This entry searches 12 crystals that contain aluminium for one with an effective hole mass of 0.233 mₑ, allowing 0.050 mₑ. I calculate candidates in turn with PBEsol, using VASP 6.6.1.

Below, the candidates are listed with their band gap, taken from earlier calculations.

\begin{tabular}{lr}
\hline
candidate & band gap (eV) \\
\hline
Al3In3SbAs4P (Cm) & 0.638 \\
Al4As3P (Pc) & 1.304 \\
Al3In3Sb2As2P2 (Cm) & 0.517 \\
Mg5ZnAl4N8 (P1) & 2.394 \\
AlGaIn5BP8 (Pm) & 0.453 \\
ScAlIn2N4 (R-3m) & 1.690 \\
Al5BAs6 (Pmm2) & 0.807 \\
Sc5AlN6 (P-6m2) & 0.676 \\
ScAl3Ga4P8 (Fmm2) & 1.496 \\
ZnAl2O4 (Cmcm) & 3.455 \\
Al4GaIn5As6P4 (Pm) & 0.565 \\
CaAl2C2 (P-3m1) & 0.748 \\
\hline
\end{tabular}

Earlier results for crystals that contain aluminium show that those with a larger band gap mostly have a larger effective hole mass. This guides the choice of the next candidate. The first candidate is ScAlIn2N4, and its effective hole mass comes out as 0.570 mₑ. Too high, so I pick Al4As3P, whose band gap is smaller at 1.304 eV. Its result is 0.258 mₑ. So this is the crystal that fits the target of 0.233 mₑ. The search ends after two runs.